## Search over strain along [010] under uniaxial stress for a target density in LaInO3 (Pnma)

This record follows a search for the strain along [010] under uniaxial stress that brings the density of LaInO3 (Pnma) to 6.885 g/cm³, within 0.004 g/cm³. All runs used PBE in VASP. Calculations are available only at the following settings: -1.5, -0.75, 0, +0.75 and +1.5 %.

We start at 0 %, which gives 6.923 g/cm³.

At this point the result is too high. It is known that stretching a crystal usually lowers its density. The search therefore continues with +1.5 %, and the value becomes 6.883 g/cm³. This is within the tolerance, so the search stops here.